Density across crystals of space group P3m1: search for a target value

Among 12 crystals of space group P3m1, we look for a density of 2.509 g/cm³, to within 0.300 g/cm³, running WC in SIESTA for one candidate after another.

Listed below: the known mean atomic mass of all candidates.

| candidate | mean atomic mass (u) |
|---|---|
| TaMo7N8 | 60 |
| AlGa2As2P | 58 |
| MgZn2CdS4 | 49 |
| Ca3SiSe | 45 |
| WMo7N8 | 60 |
| TiGe3O8 | 33 |
| Si3Sn | 51 |
| MgHgTe2 | 120 |
| AlInSbN | 69 |
| In2NiCu2Au | 102 |
| Cd2SeS | 84 |
| Al2GaSb2N | 64 |

For crystals of space group P3m1, a higher mean atomic mass has mostly gone with a higher density in earlier results. The choice is guided by that.

A first calculation, for MgHgTe2, returns 5.720 g/cm³.

Above target, so the search moves to a lower mean atomic mass: In2NiCu2Au at 102 u gives 11.077 g/cm³.

Contrary to the rule of thumb, In2NiCu2Au takes the result away from the target, showing that mean atomic mass is not the whole story. Searching continues. Since the result exceeds the target, TiGe3O8 follows, with a lower mean atomic mass of 33 u, and yields 2.448 g/cm³.

The search ends here, after three runs: this crystal meets the target, 2.509 g/cm³.